We seek the pressure that brings the density of AlGaIn2S6 (P-6m2) to 4.200 g/cm³, within 0.005 g/cm³, using PBEsol calculations in GPAW. The admissible settings are 0, 0.5, 1 and 2 GPa, and no others.

Run 1 (0 GPa): 4.152 g/cm³. The value is too low. Given that pressure raises the density, the appropriate next setting is 0.5 GPa. The run with 0.5 GPa gives 4.177 g/cm³. The last two runs, joined by a straight line, put the target near 0.96 GPa. Run at 1 GPa, the closest available: 4.200 g/cm³. The result lies within the tolerance around the target 4.200 g/cm³. The search stops after three runs.